Target transverse speed of sound within crystals of space group Fm-3m

Candidates are calculated one after another until one has a transverse speed of sound of 1.63 km/s, within 0.09 km/s. The pool holds 11 crystals of space group Fm-3m. The method is SevenNet-0 in SevenNet 0.13.0.

Earlier calculations give the volume per atom of each candidate. The table lists these values.

```
candidate  volume per atom (Å³)
BaCaSn2O6                14.096
Sr2TiMnO6                11.806
BaSrNb2O6                14.014
Ca2TiRuO6                11.948
TiSnPb2O6                13.270
Cs2ScInF6                20.986
HfVIr6                   14.931
Ca6SnPbO2                22.960
Ca6TiO8                  14.320
HfNbCl6                  30.224
Rb2CdHgF6                19.090
```

For crystals of space group Fm-3m, the volume per atom and the transverse speed of sound tend to move in opposite directions. A larger volume per atom usually means a lower transverse speed of sound. The search uses this pattern.

The first candidate is Ca2TiRuO6. Its transverse speed of sound comes out as 3.87 km/s. This is above the target. The next candidate should have a larger volume per atom. The choice is Cs2ScInF6 (20.986 Å³), which gives 1.65 km/s. This result meets the target of 1.63 km/s. The search ends with this crystal.